### A target elastic constant C44 among crystals that contain lead

This search goes through 9 crystals that contain lead to find an elastic constant C44 of 24.22 GPa, within 2.00 GPa. One candidate is calculated at a time, using SevenNet-0 in SevenNet. Earlier calculations give the formation energy for each candidate, as listed below.

```
candidate           formation energy (eV/atom)
ZrTiPb2O6 (P4/mmm)                       -2.35
PbAs2O6 (P-31m)                          -1.31
Sc4HgPb (P-6m2)                          -0.38
ScPb2SbO6 (Fm-3m)                        -1.89
ZrSnPb2O6 (P4/mmm)                       -1.91
LiPbBO4 (I-4)                            -1.68
Zr2SnPbO6 (R3m)                          -2.47
Sn2PbTe2Se (P3m1)                        -0.40
Ge5SnPb4 (I-4m2)                          0.23
```

Among crystals that contain lead, a higher formation energy mostly goes with a lower elastic constant C44, according to earlier results. The search uses this as a guide. First comes Sc4HgPb, with an elastic constant C44 of 9.07 GPa. The value lies below the target, so the next candidate needs a lower formation energy. PbAs2O6, with -1.31 eV/atom, gives 36.36 GPa. That is too high, so the next candidate has a higher formation energy: Sn2PbTe2Se, with -0.40 eV/atom. It gives 13.18 GPa. No match was found. Judging by the results so far and the rule behind the search, the formation energy of the wanted crystal should lie between -1.31 eV/atom and -0.40 eV/atom. No candidate left to try has a formation energy in that interval. The closest was Sn2PbTe2Se, at 13.18 GPa.